The task is to pick, from 11 crystals of 5 elements, the one whose effective hole mass is 0.291 mₑ within 0.050 mₑ. We work through the candidates one by one, using PBE in VASP. The structures used here were relaxed beforehand with PBEsol, another method.

The table below lists the band gap of each candidate, taken from earlier calculations.

```
candidate	structure	band gap (eV)
AlGaIn4As4P2	P1	0.4
Mg2Ag4SiGeTe8	C2	0.4
Ti2SiGeN4O2	P1	2.5
MgTiCdSnO6	R3	2.6
Cs2Ag2SiGeO6	C2	1.6
Li4Cd2GeSnS8	Pm	2.2
Ge2Sn2TeSeS2	P1	0.3
Zn3Cd3TeSe3S2	Cm	0.9
ZrZn2Cu4GeS8	Amm2	0.6
Al2Ga3InAs4N2	Cm	0.8
CsRbScTlCl6	F-43m	3.3
```

For crystals of 5 elements, earlier results suggest that a larger band gap usually goes with a larger effective hole mass. This helps us decide which candidate to try. To begin, we take Li4Cd2GeSnS8, which gives 0.786 mₑ. We are above the target, so we go to Zn3Cd3TeSe3S2, whose band gap of 0.9 eV is smaller. This gives 0.266 mₑ. This lies within the tolerance, so the search ends with this crystal.